For La2H2C (I-4m2), the pressure that gives a volume per atom of 25.152 Å³, within 0.200 Å³, is sought with PBEsol calculations in VASP. Only the settings 0, 2, 4 and 6 GPa are available for runs.

At 4 GPa, the result is 22.253 Å³.
Because pressure lowers the volume per atom, a value that is too low points to 2 GPa. That setting gives 23.576 Å³.
A straight line through the last two runs reaches the target at about -0.4 GPa. The nearest available setting, 0 GPa, gives 25.038 Å³.
That meets the target of 25.152 Å³ within tolerance. The search stops here, after three runs.